For In (I4/mmm), we look for the share of In replaced by Ga at which the density comes to 6.36 g/cm³, allowing a deviation of 0.02 g/cm³. Each run uses r2SCAN-L in VASP. Calculations are available only at the following settings: 0, 37.5, 87.5 and 100 %.

To start, we try 100 %, which gives 6.29 g/cm³. Here the first result is too low, and it came from an extreme setting. That leaves settings on one side only. Taking 87.5 % next, we obtain 6.35 g/cm³. That value lies close enough to the target of 6.36 g/cm³, and the search stops after two runs.